To find the share of Hf replaced by Ti at which HfSe2 (P2_1/c) has a formation energy of -1.1445 eV/atom within 0.0100 eV/atom, runs at several settings are calculated with MS0 in VASP 6.6.1. Calculations are available only at 0, 25, 50, 75 and 100 %.

Starting at 75 %, the result is -1.0629 eV/atom. That is too high. To find out which way the value moves, a second run is made at 50 %, and it gives -1.1167 eV/atom. The direction was right, but the step was too short. A run at 25 %, further along, gives -1.1761 eV/atom. No available setting meets the target of -1.1445 eV/atom. Its value lies between the results for the neighbouring settings 25 % and 50 %, but both miss the tolerance. The nearest is 50 %, at -1.1167 eV/atom, and a linear interpolation places the target at about 38 %.

Each of the runs described so far appears in the table below, in the order in which it was carried out.

```
share replaced (%)  formation energy (eV/atom)
75                                     -1.0629
50                                     -1.1167
25                                     -1.1761
```